Calculations with RPBE in SIESTA are used to find at which biaxial strain in the (001) plane the maximum atomic spin moment of Ca2FeCuO4 (P4/mmm) comes to 3.191 μB, within 0.010 μB. Before these calculations, the structures were relaxed with another method, PBEsol. Runs could be performed at 0, +1.2, +2.4 and +3.6 % and at no other settings.

To begin with, a run at +2.4 % gives 3.090 μB.

This is too low, and one run does not show which way to go, so a second run is made at +3.6 %. It gives 3.191 μB. Since this is within the tolerance of the target value, the search was complete after two runs.